### Which of the crystals of space group P6_3/mmc has the wanted density?

We look for a crystal among 14 crystals of space group P6_3/mmc whose density is 3.5 g/cm³, within 0.5 g/cm³. The density is calculated with PBE, using Quantum ESPRESSO, for one candidate after the other. For every candidate, the mean atomic mass is already known. It is given in the following table.

```
candidate  mean atomic mass (u)
MgAu3                    153.80
Ni2Si                     48.49
NaS                       27.52
MgO                       20.15
Cs2Se                    114.93
Ir2N                     132.82
Ga3Ge                     70.45
LuInO3                    67.56
HfMo2N3                   68.74
GaCu3                     65.09
K3Mo2Cl9                  44.87
CaGa2P2                   48.29
NbC                       52.46
NaLiSe2                   46.97
```

We can narrow the search with a trend seen in earlier results for crystals of space group P6_3/mmc: those with a higher mean atomic mass mostly also have a higher density.

We begin with NbC. Its density comes out as 6.6 g/cm³.

That is too high. Moving to a lower mean atomic mass, we take NaS, whose mean atomic mass is 27.52 u. Its result is 2.0 g/cm³.

From a linear estimate, a mean atomic mass of about 35.65 u should hit the target. Of the remaining crystals, K3Mo2Cl9 is closest at 44.87 u, and its result is 2.7 g/cm³.

The value falls short of the target, so we go to a higher mean atomic mass. For Ni2Si (mean atomic mass 48.49 u), the result is 7.3 g/cm³.

Too high. The next choice is NaLiSe2, with a lower mean atomic mass of 46.97 u, and it yields 3.3 g/cm³.

NaLiSe2 meets the target with 3.3 g/cm³, after five runs.